**Search over thickness of a film with (110) faces for a target density of states near the Fermi level in Co2Pd (I4/mmm)**

The target is a density of states near the Fermi level of 1.09 states/eV per atom for Co2Pd (I4/mmm), with a tolerance of 0.01 states/eV per atom. We vary the thickness of a film with (110) faces and compute each setting with PBEsol in VASP 6.6.1. Runs are possible only at 3.7, 5.5, 7.4 and 9.2 Å, and the search therefore stays within this set.

Starting at 9.2 Å, we find 1.04 states/eV per atom. With the first setting at the edge of the range and its value too low, the search has only one direction to go. It proceeds to 5.5 Å, which gives 1.12 states/eV per atom. With the target bracketed by 5.5 Å and 9.2 Å, we test 7.4 Å in between and find 1.09 states/eV per atom. With this result inside the tolerance around the target of 1.09 states/eV per atom, the search concludes after three runs.